The task is to find the biaxial strain in the (001) plane at which LaCeMg2 (Heusler) has a strain normal to the plane of 0.905 %, allowing a deviation of 0.100 %. To do so, we perform calculations with PBEsol in VASP. The calculations can be carried out only at the following settings: -1, -0.5, +0.5 and +1 %.

At −1 %, the calculated value is 1.349 %.

The value so far is too high. We know that a crystal that is stretched in a plane usually gets thinner across it, so the next setting to try is −0.5 %. It gives 0.646 %.

This search finds no suitable setting. The target of 0.905 % lies between the results of the neighbouring settings −1 % and −0.5 %, and both are outside the tolerance. The result of −0.5 %, 0.646 %, is the closer one. If we draw a straight line between the two results, it reaches the target at about −0.68 %.